Calculations with SevenNet-l3i5 in SevenNet 0.13.0 are used to identify which of 14 crystals that contain tin has a transverse speed of sound of 2.7 km/s, to within 0.1 km/s. They are done one candidate at a time.

The table below lists the candidates together with their mean atomic mass, which is already known.

```
candidate             mean atomic mass (u)
Si3Ge2SnN8 (C2)                         33
CuAg2PtSn2 (Immm)                      119
HfSi2Ge2Sn3O16 (C2)                     41
Sn2Te3Se (R-3m)                        117
In2CuSn2 (C2/c)                        106
Co2NiCuSn4 (C2/m)                       89
Si2Ge3Sn (P3m1)                         65
SnPbTe2 (P4/mmm)                       145
V12AlSn3 (Fm-3)                         62
Ti2SnPb3O9 (P4mm)                       65
SnSe2 (Fd-3m)                           92
CaZrCu2Sn2 (R3m)                        83
CaHf4Zn2SnO12 (Immm)                    60
Mg4Si2GeSnO12 (P1)                      27
```

Earlier results for crystals that contain tin show that those with a higher mean atomic mass mostly have a lower transverse speed of sound. This guides the choice of the next candidate. For In2CuSn2, taken first, the result is 1.1 km/s. The result falls short of the target. The next candidate therefore has a lower mean atomic mass: HfSi2Ge2Sn3O16 (41 u), which gives 2.7 km/s. This crystal is therefore the one that was sought, and the search ends here.